### Matching a wanted work function across films that contain tin

Calculations with PBE in Quantum ESPRESSO 7.5, one candidate at a time, look for a work function of 4.51 eV within 0.07 eV among 12 films that contain tin. Each candidate's mean nearest-neighbour distance is already known from earlier calculations:

```json
[
  {"candidate": "Y2AlGe2Sn(100)", "crystal structure": "C2/m", "film": "20.8 Å", "mean nearest-neighbour distance (Å)": 2.86},
  {"candidate": "Nb3Mn3Sn2As4(10-10)", "crystal structure": "–", "film": "9 Å, Sn at the surface", "mean nearest-neighbour distance (Å)": 2.54},
  {"candidate": "Sn3N4(0001)", "crystal structure": "P6_3/m", "film": "5.2 Å", "mean nearest-neighbour distance (Å)": 2.03},
  {"candidate": "AgSn(111)", "crystal structure": "–", "film": "10 Å, Sn at the surface", "mean nearest-neighbour distance (Å)": 2.93},
  {"candidate": "HfSn2(0001)", "crystal structure": "P6_222", "film": "5.1 Å", "mean nearest-neighbour distance (Å)": 2.91},
  {"candidate": "Cu4SnSb(001)", "crystal structure": "–", "film": "12 Å, Sn at the surface", "mean nearest-neighbour distance (Å)": 2.61},
  {"candidate": "GeSn(010)", "crystal structure": "Fmmm", "film": "5.5 Å", "mean nearest-neighbour distance (Å)": 2.69},
  {"candidate": "Ag3Sn(100)", "crystal structure": "Pmmn", "film": "4.9 Å", "mean nearest-neighbour distance (Å)": 2.99},
  {"candidate": "YAuSn(10-10)", "crystal structure": "P6_3mc", "film": "16.3 Å", "mean nearest-neighbour distance (Å)": 2.88},
  {"candidate": "SnBi(100)", "crystal structure": "I-4m2", "film": "12.4 Å", "mean nearest-neighbour distance (Å)": 3.13},
  {"candidate": "PdPtSn8(100)", "crystal structure": "C222", "film": "6.5 Å", "mean nearest-neighbour distance (Å)": 2.78},
  {"candidate": "Ti3Sn3Se2O10(010)", "crystal structure": "–", "film": "10 Å, Se at the surface", "mean nearest-neighbour distance (Å)": 2.07}
]
```

The search is guided by earlier results for films that contain tin: where the mean nearest-neighbour distance is larger, the work function is mostly smaller.

The first candidate, HfSn2(0001), gives 3.86 eV. Below the target, so a smaller mean nearest-neighbour distance is tried next. Cu4SnSb(001), at 2.61 Å, gives 4.34 eV. Linear estimate: mean nearest-neighbour distance of about 2.50 Å. Closest remaining candidate Nb3Mn3Sn2As4(10-10) (2.54 Å) gives 4.52 eV. Nb3Mn3Sn2As4(10-10) meets the target with 4.52 eV, after three runs.